# Minimum direct gap across sheets that contain bromine

Search among 8 sheets that contain bromine for one with a minimum direct gap of 2.02 eV, with a tolerance of 0.08 eV. The minimum direct gap of each candidate is calculated in turn, with r2SCAN+D3(BJ) in the unnamed code.

Known mean nearest-neighbour distances of the candidates, taken from earlier calculations:

```
candidate                               form  mean nearest-neighbour distance (Å)
CdBr2       turned 180°, Br over a deeper Br                                2.785
BiBrO                           single layer                                2.608
Ti4BrN4Cl3                      single layer                                2.156
IrBr3                               2 layers                                2.492
NbBr2O                              2 layers                                2.223
Nb2SeS3Br4                      single layer                                2.427
TiPBr                           single layer                                2.495
AuBr                                5 layers                                2.473
```

Within sheets that contain bromine, earlier results mostly pair a larger mean nearest-neighbour distance with a larger minimum direct gap. The selection follows this.

First candidate: BiBrO, with a minimum direct gap of 3.42 eV.

Above target, so the next pick is Nb2SeS3Br4, whose mean nearest-neighbour distance, 2.427 Å, is smaller. Result: 1.71 eV.

The two most recent results, joined by a straight line, point to a mean nearest-neighbour distance of roughly 2.460 Å. AuBr, with 2.473 Å, is the nearest remaining candidate, and its calculation gave 1.93 eV.

The linear estimate from the last two results is a mean nearest-neighbour distance of about 2.492 Å. Of the crystals left, IrBr3, at 2.492 Å, is nearest, and it gives 1.97 eV.

Found it. This crystal meets the tolerance after four runs.